Using VASP 6.6.1 with r2SCAN, I searched for the biaxial strain in the (001) plane at which the density of InAgW2O8 (P2/c) comes to 8.02 g/cm³, within 0.01 g/cm³. Calculations were possible at -2.4, -1.6, -0.8 and 0 %, and at no other settings.

Starting at 0 % gives 7.86 g/cm³. Stretching a crystal usually lowers its density. Given that the value is too low, -0.8 % is the sensible next setting, and it gives 7.94 g/cm³.

A straight line through the last two runs reaches the target at about -1.60 %. The nearest available setting is -1.6 %, which gives 8.02 g/cm³. Close enough to the target of 8.02 g/cm³. Done after three runs.